### Pressure as a control on the minimum direct gap of MgZn2O3 (P3m1)

This exercise finds the pressure giving MgZn2O3 (P3m1) a minimum direct gap of 1.299 eV, within 0.004 eV. All runs are PBE calculations in FLEUR. The choice of settings is limited to 0, 2, 4 and 6 GPa.

A first run at 0 GPa returns 1.243 eV.

The first result, taken at an end of the range, was too low. This leaves only one direction open. Running with 4 GPa gives 1.301 eV.

This meets the target of 1.299 eV within the tolerance, and the search stops.